Target for this search: a band gap of 0.661 eV, within 0.070 eV, among 14 crystals that contain gallium. Candidates are calculated in turn with LDA in GPAW. As input, the calculations used structures previously relaxed with PBEsol. Known values of mean atomic mass for the candidates are collected below.

```
candidate	mean atomic mass (u)
GaInO3 (R3c)	47
AlGa7As6P2 (R3)	64
Mg2Al3GaO8 (Cm)	23
Al2GaInN4 (Pm)	37
AlGa3Sb4 (Pmm2)	90
Ga2GeTe4 (I-4m2)	103
GaAgO2 (R-3m)	52
GaInAsN (Pmm2)	68
GaIn3AsP3 (Pmm2)	73
Zr3Hf2Ga (P-6m2)	117
Al3Ga2InAs6 (Cm)	65
GaTlSe2 (I4/mcm)	108
ZnBeGaCuS4 (I-4)	42
AlGa2InAsP3 (Pm)	56
```

For crystals that contain gallium, earlier results indicate that band gap mostly falls where mean atomic mass is higher. The search uses this to pick candidates. Starting with GaTlSe2, the calculation gives 0.176 eV. Too low. Next is AlGa3Sb4, whose mean atomic mass of 90 u is lower, with a result of 0.193 eV. The value lies below the target. A candidate with a lower mean atomic mass is needed. GaInAsN, at 68 u, gives 0.000 eV. The result for GaInAsN moved away from the target, against the rule of thumb, so mean atomic mass is not all that counts. The search goes on. Since the result is too low, GaInO3 is chosen next for its lower mean atomic mass of 47 u, and it gives 1.660 eV. Since the result is above the target, Al3Ga2InAs6 is chosen next for its higher mean atomic mass of 65 u. Its result is 0.688 eV. Here the result is within the tolerance around the target 0.661 eV, so this is the crystal sought.